Suppose we need the minimum direct gap of WMoO6 (single layer) to be 2.17 eV, within 0.03 eV. Calculations with rVV10 in Quantum ESPRESSO 7.5 tell us which biaxial strain in its plane achieves this. The geometries used here come from an earlier relaxation with r2SCAN. Calculations are available only at the following settings: -2, -1, 0, +1 and +2 %.

A first calculation at 0 % yields 2.29 eV. This is too high, and from one run alone we cannot tell which way to go. A second run at -2 % gives 2.01 eV.

Drawing a straight line through the two most recent results, the target lies at roughly -0.9 %. At the nearest setting, -1 %, the result is 2.16 eV. That is close enough to the target of 2.17 eV, and the search stops.

Each run mentioned above appears in the table that follows, listed in the sequence in which it was made.

| strain (%) | minimum direct gap (eV) |
|---|---|
| 0 | 2.29 |
| -2 | 2.01 |
| -1 | 2.16 |